Searching among films with (100) faces for a chosen ionisation energy

This search covers 9 films with (100) faces. The aim is an ionisation energy of 6.793 eV, within 0.090 eV, calculated with PBE in VASP, one crystal after another. We take structures that were relaxed beforehand with PBEsol, not with the method of these calculations. Below, the table gives each candidate with its band gap from earlier calculations.

```
candidate       crystal structure                    film  band gap (eV)
Si3GeC2(100)                   C2                  14.9 Å          0.237
ZrHfSe4(100)                I-4m2                   7.9 Å          0.424
Mg3H2Cl4(100)              I4/mmm                  14.6 Å          4.033
BaPbH2Cl2(100)                  –  9 Å, Pb at the surface          2.232
AlH3(100)                    Pnnm                   8.1 Å          2.610
HfO2(100)                P4_2/nmc                   3.6 Å          3.884
SiGe4Sn(100)                 Imm2         8.2 Å, H-capped          0.762
Si5Sn(100)                  I-4m2         7.9 Å, H-capped          0.838
Al2B3N5(100)                   C2                  12.5 Å          3.537
```

Among films with (100) faces, a larger band gap mostly goes with a higher ionisation energy, according to earlier results. The search uses this to pick candidates.

We begin the search at Al2B3N5(100), which yields 5.603 eV.

Too low. We pick Mg3H2Cl4(100) with a larger band gap of 4.033 eV and obtain 7.400 eV.

A straight line through the last two results puts the target at a band gap of about 3.865 eV. Of the candidates left, HfO2(100) comes nearest (3.884 eV) and gives 6.057 eV.

End of search: three runs give no match. Going by the rule and the results, the wanted crystal needs a band gap from 3.884 eV to 4.033 eV. The remaining candidates all lie outside that window, and Mg3H2Cl4(100) comes closest with 7.400 eV.